## Finding a chosen bulk modulus among crystals of space group Cm

Which of 11 crystals of space group Cm has a bulk modulus of 87.6 GPa, within 4.0 GPa? The bulk modulus is calculated for one candidate at a time. The calculations use PET-OMat-S in UPET.

For each candidate, the mean nearest-neighbour distance has already been calculated. The values are collected below.

| candidate | mean nearest-neighbour distance (Å) |
|---|---|
| Zr2TaCo3 | 2.46 |
| Ga3In3As4P2 | 2.49 |
| NbBiSe4 | 2.64 |
| In4Ni5Sn | 2.58 |
| Al3GaIn2P6 | 2.41 |
| Cu3AgPt | 2.57 |
| Sn2Pb3Se3S2 | 2.89 |
| CrFe10W | 2.43 |
| Mg3SnPb2Se3S3 | 2.77 |
| In6As5P | 2.64 |
| Si4GeSn3 | 2.48 |

The choice is guided by earlier results. In crystals of space group Cm, the mean nearest-neighbour distance and the bulk modulus mostly move in opposite directions. A larger mean nearest-neighbour distance points to a lower bulk modulus. First comes Zr2TaCo3. Its result is 148.6 GPa. The result is above the target. A crystal with a larger mean nearest-neighbour distance is needed. NbBiSe4 has a mean nearest-neighbour distance of 2.64 Å, and it gives 14.3 GPa. The last two results define a straight line. That line meets the target at a mean nearest-neighbour distance near 2.54 Å. So Cu3AgPt is next, at 2.57 Å. It yields 144.3 GPa. Draw a straight line through the last two results. It reaches the target near a mean nearest-neighbour distance of 2.60 Å. The closest remaining candidate is In4Ni5Sn, with 2.58 Å. Its result is 85.8 GPa. The value lies within the tolerance. The crystal we wanted has been found.